## Exercise: choosing among crystals of space group P2_1 by volume per atom

Problem: 14 crystals of space group P2_1 are candidates for a volume per atom of 12.9 Å³, within 0.2 Å³. We calculate them one by one with PBE+U in VASP.

For each candidate, the mean atomic mass is given:

<table>
<tr><th>candidate</th><th>mean atomic mass (u)</th></tr>
<tr><td>MnAgP2O7</td><td>30.61</td></tr>
<tr><td>NiCuAs2O7</td><td>34.92</td></tr>
<tr><td>VTlO2F2</td><td>54.22</td></tr>
<tr><td>Sr2MnAl3O8</td><td>31.37</td></tr>
<tr><td>Ba2MnInF9</td><td>47.34</td></tr>
<tr><td>LiVP2O7</td><td>21.07</td></tr>
<tr><td>Sr2MnIn3O8</td><td>50.19</td></tr>
<tr><td>LaMnF7</td><td>36.31</td></tr>
<tr><td>CsRbCr2F10</td><td>36.60</td></tr>
<tr><td>Fe2BiSb2O7</td><td>56.35</td></tr>
<tr><td>Sr2MnGa3O8</td><td>40.52</td></tr>
<tr><td>Ca2Fe2SiO7</td><td>27.66</td></tr>
<tr><td>MnI2O6</td><td>44.97</td></tr>
<tr><td>RbGdSiS4</td><td>57.01</td></tr>
</table>

Earlier results for crystals of space group P2_1 show that a higher mean atomic mass mostly goes with a larger volume per atom. This guides the choice.

The search begins with LiVP2O7, giving 12.4 Å³. Too low, so the next pick has a higher mean atomic mass: MnAgP2O7, 30.61 u, giving 12.8 Å³. This crystal meets the tolerance and ends the search.